Finding a target band gap among crystals of two elements

Among 9 crystals of two elements, I searched for the one whose band gap is 3.35 eV, with a tolerance of 0.30 eV. I calculated the band gap for each candidate in turn using AM05 in ABINIT 10.8.3. The crystal structures used here had already been relaxed with PBE.

The candidates and their known mean atomic mass are given in the following table.

```
candidate    structure  mean atomic mass (u)
TiO2            rutile                  26.6
GeO2          P4_12_12                  34.9
MgF2              Imma                  20.8
Si9C               I-4                  26.5
MgF2            rutile                  20.8
ZnO        zinc blende                  40.7
CuPt            P4/mmm                 129.3
NaAs            P4/mmm                  49.0
Si3N4           P6_3/m                  20.0
```

My choice was guided by a trend in earlier results for crystals of two elements: those with a higher mean atomic mass mostly have a smaller band gap.

The first candidate I calculated was MgF2 (rutile), and its band gap came out as 6.89 eV. To bring the result down, I went to NaAs, which has a higher mean atomic mass (49.0 u). Its result was 0.00 eV. The straight line through the two most recent results meets the target at a mean atomic mass of about 35.3 u. The nearest candidate still left was GeO2 (34.9 u), which gave 3.27 eV. This crystal is the one I was looking for, so the search ended there.